To find which of 11 crystals of space group I4_1/amd reaches a Sommerfeld coefficient of 1.5 mJ/(K²·mol of atoms) within 0.1 mJ/(K²·mol of atoms), the candidates are calculated in turn with PBEsol+DMFT in w2dynamics. The calculations start from structures that were relaxed earlier with r2SCAN. The calculations assume a paramagnet at 600 K.

Previous calculations have determined the quasiparticle mass enhancement of each candidate. These values are collected in the table below.

```
candidate  mass enhancement
NbO2                  1.104
Al2Co                 1.291
HfCuN2                1.006
TiB2                  1.075
MoB                   1.081
CrB                   1.238
TiB                   1.147
TiSe2                 1.082
TiS2                  1.046
NbB2                  1.057
Al2Ni                 1.081
```

In earlier results for crystals of space group I4_1/amd, the Sommerfeld coefficient mostly rises with the quasiparticle mass enhancement, so that a larger quasiparticle mass enhancement goes with a larger Sommerfeld coefficient. The candidates are chosen accordingly.

Starting with HfCuN2, the calculated Sommerfeld coefficient is 0.8 mJ/(K²·mol of atoms).

Since the value is too low, a candidate with a larger quasiparticle mass enhancement is chosen next. This is NbO2, whose quasiparticle mass enhancement is 1.104, and its result is 0.7 mJ/(K²·mol of atoms).

The calculation for NbO2 did not follow the rule of thumb and moved away from the target. This means the quasiparticle mass enhancement does not account for everything, and further candidates are tried. Because the value is too low, the search turns to CrB, which has a larger quasiparticle mass enhancement (1.238). The calculation gives 1.5 mJ/(K²·mol of atoms).

CrB meets the target with 1.5 mJ/(K²·mol of atoms), after three runs.